Which of these 11 films with (10-10) faces has an electron affinity of 3.609 eV, within 0.040 eV? We'll check them one by one, using AM05 in SIESTA 5.4.2. Before these runs, the structures had already been relaxed, using PBEsol.

Earlier calculations gave the band gap for every candidate. The table lists them.

| candidate | crystal structure | film | band gap (eV) |
|---|---|---|---|
| AlSb(10-10) | wurtzite | 11.3 Å | 1.06 |
| Ga3P2N(10-10) | – | 10 Å, N at the surface | 0.87 |
| Ga3AsP2(10-10) | – | 10 Å, As at the surface | 1.00 |
| In6SbAs3P2(10-10) | P31m | 12.9 Å | 0.99 |
| AlP(10-10) | wurtzite | 13.4 Å | 1.68 |
| GaP(10-10) | – | 10 Å, P at the surface | 1.39 |
| BP(10-10) | wurtzite | 11.0 Å | 0.49 |
| CrF3(10-10) | R-3c | 7.1 Å | 0.28 |
| SiGe(10-10) | wurtzite | 16.9 Å, H-capped | 0.70 |
| AlAs(10-10) | wurtzite | 10.4 Å | 1.58 |
| BeO(10-10) | wurtzite | 7.0 Å | 6.12 |

In films with (10-10) faces, earlier results link the two the other way round. A larger band gap mostly means a smaller electron affinity. We let that steer the choice.

1. Let's begin with Ga3P2N(10-10). We get 4.046 eV.
2. Above target. Next is AlAs(10-10), whose band gap is larger, at 1.58 eV. We get 3.628 eV.

That is close enough to 3.609 eV. We are done after two runs.